The task was to set the share of Pd replaced by Ru so that Pd (fcc) had a shear modulus of 197.73 GPa, within 7.00 GPa. Calculations with PBEsol in VASP answered it. We could run the calculations at 0, 25, 50, 75 and 100 % and at no other settings.

The first run was at 25 %. It gave 99.04 GPa. That was too low. One run did not show which way to go, so we tried 75 %. It gave 179.03 GPa.

We had moved the right way, though not enough. A run at 100 % gave 198.14 GPa. That fell within the tolerance. No further run was needed.